**Screening films with (11-20) faces for a set electron affinity**

Using LDA in GPAW 26.7.0, we calculate the electron affinity of 12 films with (11-20) faces, one at a time, until we find one at 4.22 eV within 0.07 eV. Earlier calculations provide the band gap of every candidate, as listed here.

```
candidate,crystal structure,film,band gap (eV)
Si2GeC(11-20),P3m1,3.4 Å,0.614
AlGaBiAs(11-20),R3m,12.6 Å,0.304
Zn2TeSe(11-20),P3m1,8.2 Å,1.916
CaHfO2F2(11-20),R3m,5.5 Å,4.412
Zn2AsBr(11-20),R3m,4.1 Å,2.318
InCuO2(11-20),P6_3/mmc,8.2 Å,0.323
Hg2AsI(11-20),R3m,8.9 Å,1.170
NaYF4(11-20),R-3m,7.7 Å,6.164
AlInSbN(11-20),R3m,3.8 Å,1.599
GaP(11-20),wurtzite,3.8 Å,1.882
MgSnO3(11-20),R-3,5.2 Å,2.047
Si(11-20),P6_3/mmc,"11.4 Å, H-capped",1.017
```

Earlier results show that, for films with (11-20) faces, the electron affinity is mostly smaller where the band gap is larger. This is the rule we use to pick candidates. First up is NaYF4(11-20). Its electron affinity is 1.58 eV. The value lies below the target, so we turn to Hg2AsI(11-20), whose band gap of 1.170 eV is smaller. It comes out at 4.18 eV. With that, this crystal meets the target of 4.22 eV, and no further candidates need checking.